The question is at which biaxial strain in the (001) plane the density of KLaRuO4 (I4mm) reaches 5.906 g/cm³, within 0.020 g/cm³. I answered it with PBEsol calculations in the unnamed plane-wave code. For reference, the setup only allows runs at 0, +1.5, +3 and +4.5 %.

Starting at 0 %, the result is 6.146 g/cm³. The current value is too high, and stretching a crystal usually lowers its density. That makes +1.5 % the sensible next step. It gave 6.015 g/cm³. From the last two runs, a linear estimate gives about +2.7 %. The next run is at +3 %, the closest setting available, and it gives 5.892 g/cm³. That meets the target: +3 % gives 5.892 g/cm³, against 5.906 g/cm³, after three runs.